# Screening crystals that contain selenium for a target minimum direct gap

Target: a minimum direct gap of 1.27 eV, within 0.05 eV, among 12 crystals that contain selenium. Candidates are calculated sequentially with r2SCAN+D3(BJ) in VASP 6.6.1.

The formation energy of each candidate is known from earlier calculations and is listed below.

| candidate | structure | formation energy (eV/atom) |
|---|---|---|
| Mg3CdSe2S2 | Cmm2 | −1.3730 |
| AlIn2Se3 | P1 | −0.7323 |
| Zr3Se4S2 | P-3m1 | −1.6691 |
| Ge3Se2S4 | P-1 | −0.2876 |
| GaSbTeSe2 | R3m | −0.2911 |
| As2Se3 | Pnma | −0.1009 |
| ZnSe | P4/nmm | −0.6333 |
| Sn3SeS5 | P3m1 | −0.5678 |
| HfSn4Se10 | P-3m1 | −0.6640 |
| W2SeS3 | P2_1/m | −0.8854 |
| Sn5Se7S3 | P3m1 | −0.4716 |
| Ga3In3Te4Se2 | Cm | −0.4762 |

Among crystals that contain selenium, a higher formation energy has mostly gone with a smaller minimum direct gap in earlier results. The search uses this to decide which candidate to try.

1. The calculation for Mg3CdSe2S2, the first candidate, yields a minimum direct gap of 2.81 eV.
2. The result lies above the target. We therefore move to a higher formation energy and try Ge3Se2S4 (−0.2876 eV/atom), which gives 0.78 eV.
3. A straight line through the last two results puts the target at a formation energy of about −0.5496 eV/atom. Of the remaining candidates, Sn3SeS5 comes closest (−0.5678 eV/atom), and it gives 1.66 eV.
4. From the last two results, a linear estimate places the target at about −0.4436 eV/atom in formation energy. Among those left, Sn5Se7S3 is nearest, with −0.4716 eV/atom, and returns 1.29 eV.

This is the crystal the search was looking for, so it ends here.